The target is a minimum direct gap of 2.470 eV for SrSe (rock salt), with a tolerance of 0.008 eV. The setting varied is the strain along [110] under uniaxial stress. Each run uses PBEsol in VASP 6.6.1. Calculations could be carried out at -2.4, -1.6, -0.8 and 0 % and at no other settings.

Run one is at 0 %, with a result of 2.619 eV.

Since the first setting lies at one end of the range, a result that is too high leaves only one side open. The search moves to −0.8 %. This run gives 2.571 eV.

The last two runs suggest, on a straight line, a setting of about −2.48 %. The closest available choice is −2.4 %, which gives 2.469 eV.

The tolerance is met, and the search stops after three runs.